**Picking a crystal by its minimum direct gap from crystals that contain zinc**

The goal is a minimum direct gap of 3.8 eV, to within 0.1 eV, among 13 crystals that contain zinc. Candidates are calculated one after another with mBJ in VASP 6.6.1. Geometries come from an earlier relaxation with PBEsol. The mean atomic mass of each candidate is already known:

| candidate | structure | mean atomic mass (u) |
|---|---|---|
| InGaZnO4 | Imma | 44.85 |
| MgZn2Se2S | I-4m2 | 57.51 |
| ZnSe2O5 | C2/c | 37.91 |
| MgZn2O3 | P6_3mc | 33.84 |
| Mg2Zn3O5 | Imm2 | 32.47 |
| ZnCdCu4Si2Se8 | Pm | 69.99 |
| Mg2Zn3CdSe6 | P3m1 | 69.25 |
| Zn5CdSe3S3 | Cm | 64.37 |
| MgZnSnO4 | Imma | 38.91 |
| Mg5ZnO6 | Cmmm | 23.57 |
| ZnCdSiO4 | Imma | 38.55 |
| Ba2ZnMoO6 | Fm-3m | 53.20 |
| TiZnO3 | R-3 | 32.25 |

Earlier results for crystals that contain zinc show that those with a higher mean atomic mass mostly have a smaller minimum direct gap. This guides the choice of candidates.

First run: Zn5CdSe3S3, giving 3.0 eV.

The result is below the target. We move to a lower mean atomic mass and take MgZn2Se2S (57.51 u), which gives 3.4 eV.

A straight line through the last two results gives a target mean atomic mass of about 50.65 u. Ba2ZnMoO6, at 53.20 u, is the closest one left and yields 3.1 eV.

The result for Ba2ZnMoO6 moved away from the target, against the rule of thumb, so the mean atomic mass is not all that matters. Since that is too low, InGaZnO4, with a lower mean atomic mass of 44.85 u, is next. Result: 3.7 eV.

This crystal matches the target value 3.8 eV, so the search stops after four runs.